We want the biaxial strain in the (001) plane at which LaC2 (I4/mmm) has a basal-plane product of resistivity and mean free path of 14.484 ×10⁻¹⁶ Ω m², give or take 0.080 ×10⁻¹⁶ Ω m². I used r2SCAN in the unnamed plane-wave code to find it. The settings available to me are -1.2, 0, +1.2 and +2.4 %, and nothing in between.

At 0 %, the first result is 14.947 ×10⁻¹⁶ Ω m².

The value is above the target. With a single run the direction is unclear, so I tried −1.2 %. That gives 14.434 ×10⁻¹⁶ Ω m². That is within the tolerance, so the search stops here.